This search uses PBEsol in the unnamed plane-wave code to calculate the c-axis Drude plasma energy of 12 crystals of two elements, one at a time, until one comes to 5.15 eV within 0.20 eV. The table below shows each candidate's Fermi velocity, as found in earlier calculations.

```
candidate  structure  mean Fermi velocity (×10⁵ m/s)
Ag2Au           R-3m                          12.786
VS           WC type                           3.629
RhTe       NiAs type                           5.675
BaSi2           R-3m                           3.816
AuPt3         I4/mmm                           3.194
AgPt        I4_1/amd                           3.274
AgAu3          P-3m1                          12.593
IrW           P4/mmm                           7.989
ZnPt         WC type                           7.119
CuRu3          P-6m2                           5.192
TaNi2         I4/mmm                           4.207
CuPt         WC type                           7.246
```

In earlier results for crystals of two elements, a higher c-axis Drude plasma energy mostly came with a higher Fermi velocity, so the Fermi velocity serves as a guide.

For the first candidate, TaNi2, the calculated c-axis Drude plasma energy is 3.90 eV. That is too low, so a crystal with a higher Fermi velocity is next: ZnPt, whose Fermi velocity is 7.119 ×10⁵ m/s. It gives 8.88 eV. By a straight line through the two latest points, the target corresponds to a Fermi velocity of about 4.938 ×10⁵ m/s. We pick CuRu3, at 5.192 ×10⁵ m/s, and get 5.26 eV. This crystal meets the target, so the search is done.